Using WC in FLEUR MaX-R8.1, we look for the strain along [0001] under uniaxial stress that brings the minimum direct gap of ZnCdSeS (P3m1) to 0.50 eV, within 0.01 eV. For the structure relaxation, PBEsol was used, which is not the method behind the values shown here. The set of allowed settings is limited to 0, +1.2, +2.4 and +3.6 %.

The search begins with a run at 0 %, which gives 0.57 eV. The first run was made at an extreme setting, and the result was above the target. This leaves settings on one side only. We therefore try +2.4 % next and obtain 0.43 eV. A straight line through the last two runs reaches the target at about +1.2 %. The nearest available setting is +1.2 %, which gives 0.50 eV. With this result close enough to 0.50 eV, the search ends after three runs.